## Search among crystals that contain germanium for a wanted transverse speed of sound

This search went through 14 crystals that contain germanium to find one with a transverse speed of sound of 2.548 km/s, within 0.100 km/s, with the transverse speed of sound obtained for each candidate in turn from PET-OMat-S calculations in UPET 0.3.1.

Earlier calculations had given the mean nearest-neighbour distance for every candidate. The values were as follows.

```json
[
  {"candidate": "Ge3Sn2Pb2C (R3m)", "mean nearest-neighbour distance (Å)": 2.546},
  {"candidate": "NdIrGe3 (I4mm)", "mean nearest-neighbour distance (Å)": 2.592},
  {"candidate": "InFe2Co4Ge (P4/nmm)", "mean nearest-neighbour distance (Å)": 2.503},
  {"candidate": "Mg2SiGeN4 (Pc)", "mean nearest-neighbour distance (Å)": 1.854},
  {"candidate": "Mn3Co2NiGe6 (Cmmm)", "mean nearest-neighbour distance (Å)": 2.461},
  {"candidate": "ZrGeO4 (Cmmm)", "mean nearest-neighbour distance (Å)": 1.963},
  {"candidate": "ZrNiGe (P6_3mc)", "mean nearest-neighbour distance (Å)": 2.519},
  {"candidate": "ZrTi2VSi6Ge2 (C2)", "mean nearest-neighbour distance (Å)": 2.551},
  {"candidate": "Si2Ge3Sn (Imm2)", "mean nearest-neighbour distance (Å)": 2.481},
  {"candidate": "CoNiSi2Ge2 (R3m)", "mean nearest-neighbour distance (Å)": 2.383},
  {"candidate": "Si3Ge3N8 (C2)", "mean nearest-neighbour distance (Å)": 1.773},
  {"candidate": "Co3PtSi3Ge (R3)", "mean nearest-neighbour distance (Å)": 2.367},
  {"candidate": "Si5Ge5Sn2 (P3m1)", "mean nearest-neighbour distance (Å)": 2.448},
  {"candidate": "Ge2SeS (R-3m)", "mean nearest-neighbour distance (Å)": 2.764}
]
```

The choice of the next candidate followed earlier results for crystals that contain germanium, in which a larger mean nearest-neighbour distance was mostly accompanied by a lower transverse speed of sound. First, ZrNiGe was calculated, giving a transverse speed of sound of 3.264 km/s. Because the last result was too high, Ge2SeS, with a larger mean nearest-neighbour distance of 2.764 Å, was calculated next and gave 2.614 km/s. This was the crystal in question, found after two runs.